## Finding a crystal with a given maximum atomic spin moment among crystals that contain rhodium

Here we search 10 crystals that contain rhodium for one whose maximum atomic spin moment comes to 3.0 μB within 0.1 μB. Calculations with PBE in GPAW 26.7.0 are run for one candidate at a time. The table below lists the density of states near the Fermi level for each candidate, taken from earlier calculations.

\begin{tabular}{lrr}
\hline
candidate & structure & DOS within 0.2 eV of the Fermi level (states/eV per atom) \\
\hline
Co2Rh & Immm & 1.36 \\
CoRh & C2/m & 1.60 \\
CuRh & CsCl type & 1.23 \\
RhRu & CsCl type & 2.24 \\
Fe3RhN & Pm-3m & 0.89 \\
Co2NiRh & Pmm2 & 1.01 \\
Co8RhIr & P3m1 & 1.06 \\
MnNiRhPb & F-43m & 0.81 \\
Fe2CoRh & Cmcm & 0.89 \\
CoRh & P3m1 & 1.37 \\
\hline
\end{tabular}

To choose among the candidates, we relied on a trend seen in earlier results for crystals that contain rhodium: a higher density of states near the Fermi level mostly goes with a smaller maximum atomic spin moment. First we calculate MnNiRhPb, which gives 3.6 μB. Since we are above the target, we look for a higher density of states near the Fermi level. For Co8RhIr it is 1.06 states/eV per atom, and the result is 1.8 μB. That lies below the target, so we move to Fe2CoRh, which has a lower density of states near the Fermi level of 0.89 states/eV per atom. The calculation gives 2.9 μB. That matches the target of 3.0 μB, and so this crystal is the one sought. The search took three runs in total.